We set out to find which of 11 crystals that contain magnesium has a band gap of 2.259 eV, within 0.200 eV, calculating the band gap with PBEsol in ABINIT 10.8.3 for one candidate at a time. Earlier calculations have already given the volume per atom for every candidate, and these values are collected in the following table.

```
candidate             volume per atom (Å³)
MgPb2SeS2 (P-3m1)                     23.8
MgF2 (fluorite)                       10.1
Mg2Sn (antifluorite)                  25.6
Mg3N (P6_322)                         16.1
MgGeO3 (R-3)                           9.8
MgZn3O4 (Pm)                          11.8
Mg2Cu2SnSb (P-4m2)                    19.4
Mg4TeSe3 (P-43m)                      27.9
Mg2HfTiO6 (I4/m)                      11.2
MgGeO3 (Pnma)                          9.2
Mg3ZnO4 (P-6m2)                       11.1
```

Among crystals that contain magnesium, a larger volume per atom has generally gone together with a smaller band gap in earlier results, so the search was steered accordingly. For MgPb2SeS2, the first candidate, the band gap turned out to be 0.226 eV. As that fell short of the target, Mg3N followed, a crystal with a smaller volume per atom (16.1 Å³), and it gave 0.000 eV. Contrary to the trend we had relied on, Mg3N moved the result away from the target, which tells us that more than the volume per atom is at work. We went on with the search. Since the value lay below the target, the next candidate was MgGeO3 (Pnma), which has a smaller volume per atom of 9.2 Å³, and its calculation returned 3.112 eV. From a linear estimate based on the last two results we expected the target near a volume per atom of 11.1 Å³, so we took Mg3ZnO4, the closest remaining candidate at 11.1 Å³, and obtained 2.377 eV. This brought the search to an end after four runs: Mg3ZnO4 gives 2.377 eV, as close to 2.259 eV as required.